Matching a wanted longitudinal speed of sound within a set of crystals of space group Pnma

Among 13 crystals of space group Pnma, one with a longitudinal speed of sound of 9.5 km/s, within 0.2 km/s, is sought. Calculations with SevenNet-0 in SevenNet 0.13.0 are run one candidate at a time.

For each candidate, earlier calculations provide the mean nearest-neighbour distance. These values are given in the table.

| candidate | mean nearest-neighbour distance (Å) |
|---|---|
| CrHO2 | 1.4019 |
| ZnSiO3 | 1.8534 |
| MgGeO3 | 1.9486 |
| AlHO2 | 1.3818 |
| LiZnF3 | 1.9788 |
| LiScO2 | 2.0226 |
| In2SiO5 | 1.8063 |
| LiZnPO4 | 1.7092 |
| TlPbBr3 | 3.1501 |
| Pd2Si | 2.4350 |
| LiHgPO4 | 1.7461 |
| GaHO2 | 1.4062 |
| NaAgS | 2.5978 |

We choose candidates using a trend in earlier results for crystals of space group Pnma. In these, the longitudinal speed of sound is mostly lower when the mean nearest-neighbour distance is larger.

The first candidate is LiZnF3. Its longitudinal speed of sound comes out at 5.4 km/s. The value falls short of the target. AlHO2, whose mean nearest-neighbour distance is smaller at 1.3818 Å, is calculated next. It gives 9.6 km/s. This is the crystal we were looking for. No more candidates are needed.